Effective hole mass of Tl3SbTe3 (R3m) as a function of shear strain between [1-100] and [0001]

This section finds the shear strain between [1-100] and [0001] giving Tl3SbTe3 (R3m) an effective hole mass of 0.49 mₑ, within 0.02 mₑ, using PBE calculations in VASP 6.6.1. Calculations are available only at 0, +1.5, +3 and +4.5 %.

Run 1: 0 %, result 0.78 mₑ. Result of the first run, at an extreme setting: too high. Settings on one side are therefore excluded, and +3 % is run next. It gives 0.49 mₑ. The result matches 0.49 mₑ within the tolerance. The search ends after two runs.